The aim is to find, among 13 crystals that contain zirconium, a crystal whose Fermi velocity equals 6.25 ×10⁵ m/s to within 0.20 ×10⁵ m/s. Candidates are evaluated successively by LAK calculations with VASP. Prior to these calculations, all structures had been relaxed using PBEsol. The mean atomic mass of each candidate, already known, is listed below.

| candidate | structure | mean atomic mass (u) |
|---|---|---|
| ZrCrCN | P4/mmm | 42 |
| Zr2Ag | I4/mmm | 97 |
| Zr2CN | P4/mmm | 52 |
| ZrHf | WC type | 135 |
| ZrWC2 | P-6m2 | 75 |
| Zr2CN | R-3m | 52 |
| ZrWN2 | P4/mmm | 76 |
| Zr2CO | R-3m | 53 |
| ZrCrN2 | P-3m1 | 43 |
| ZrTaC2 | R-3m | 74 |
| ZrTaN2 | P-3m1 | 75 |
| ZrHfN2 | P4/mmm | 74 |
| ZrNbN2 | P4/mmm | 53 |

Within crystals that contain zirconium, a higher mean atomic mass has mostly been found together with a lower Fermi velocity in previous results, and this observation informs which candidate is examined next.

Calculation of the Fermi velocity of ZrWC2, the first candidate, gives 3.09 ×10⁵ m/s.

The result being too low, the search proceeds to ZrCrCN, whose mean atomic mass of 42 u is lower. It returns 6.35 ×10⁵ m/s.

Accordingly, this is the crystal in question, and the search ends here.